A target lattice parameter a of 4.33 Å, with a tolerance of 0.01 Å, is set for Pb2TeS (P4/nmm). The required pressure is located by calculations with r2SCAN in VASP. Only the settings 0, 1.5, 3 and 4.5 GPa are available for runs.

A first run is made at 0 GPa and gives 4.45 Å. The value obtained so far is too high. Since pressure usually shortens the lattice parameters, 3 GPa was run next, and 4.37 Å was obtained. The last two runs, joined by a straight line, point to about 4.5 GPa. The nearest setting that can be used is 4.5 GPa, where 4.33 Å is found. This is within the tolerance, and the search ends after three runs.